Finding the strain along [110] under uniaxial stress that gives Ta2ZnO6 (P4_2/mnm) a chosen band gap

We seek the strain along [110] under uniaxial stress at which Ta2ZnO6 (P4_2/mnm) has a band gap of 2.83 eV, to within 0.01 eV, and we use PBE in GPAW 26.7.0 to find it. The calculations cover only the settings -2.4, -1.6, -0.8 and 0 %.

We begin at 0 % and obtain 2.87 eV. With the first run at the outermost setting and its value too high, all remaining settings lie on a single side. The calculation therefore continues with -1.6 %, which yields 2.80 eV. A linear estimate from the last two runs places the target near -0.91 %. We run at -0.8 %, the closest available setting, and obtain 2.83 eV. This meets the target 2.83 eV within the tolerance and ends the search after three runs.

The table below collects the runs just described and keeps the order in which they were carried out.

| strain (%) | band gap (eV) |
|---|---|
| 0 | 2.87 |
| -1.6 | 2.80 |
| -0.8 | 2.83 |